### Adjusting strain along [0001] under uniaxial stress to reach a target band gap in MoSe2 (R3m)

A series of HSE06+D3 calculations in VASP was undertaken to establish the strain along [0001] under uniaxial stress at which the band gap of MoSe2 (R3m) lies within 0.010 eV of 1.583 eV. Calculations can be carried out only at the following settings: -2, -1, 0, +1 and +2 %.

The initial run was made at 0 % and produced 1.472 eV.
This value is too low, and a single run does not show in which direction to proceed. A second run was therefore made at −1 %, giving 1.408 eV.
A linear estimate from the last two results places the target at about +1.7 %. The run was made at +2 %, the closest setting available, and yielded 1.582 eV.
The tolerance is met, and the search is accordingly closed.